Our goal: tune the thickness of a film with (110) faces until the ionisation energy of ZnCdTe2 (I-42d) comes to 5.193 eV, to within 0.010 eV. Each run is a PBEsol calculation done in Quantum ESPRESSO 7.5. The list of possible settings is short: 4.5, 6.7, 8.9 and 11.1 Å. Nothing outside that list can be run.

The first run is at 8.9 Å, and it gives 5.245 eV.

The result is too high, and we need a second point to know which way to move. At 4.5 Å we get 5.395 eV.

That step went the wrong way, so we go to the other side, to 11.1 Å. It gives 5.197 eV.

Close enough, so no further runs are needed.